Using PBEsol in GPAW, the elastic constant C13 was computed candidate by candidate to find, among 15 crystals of space group P6_3/mmc, one at 111 GPa within 5 GPa. Earlier calculations had provided the volume per atom for every candidate, as summarised in the following table.

```
candidate  volume per atom (Å³)
TiNb2AlC2                 12.82
Ta2Al3Pt                  15.31
SiGe                      21.40
BaLiBi                    32.42
Ti3SiC2                   11.78
Li3P                      14.64
Li3As                     15.99
Li3Ag                     16.57
Na3Bi                     30.51
KLiS                      22.24
Cs3AgO                    38.59
Ta2Al3Ni                  14.51
Li3Sb                     19.41
Mg                        22.48
Cs2Te                     46.03
```

For crystals of space group P6_3/mmc, earlier results indicated that the elastic constant C13 was mostly lower when the volume per atom was larger. The choice of candidates followed this trend.

1. First, 15 GPa was obtained for Li3Ag.
2. This result was too low, so a crystal with a smaller volume per atom was taken next: Ti3SiC2, with 11.78 Å³, gave 112 GPa.

This crystal was accordingly the one sought, and no further candidates were examined after two runs.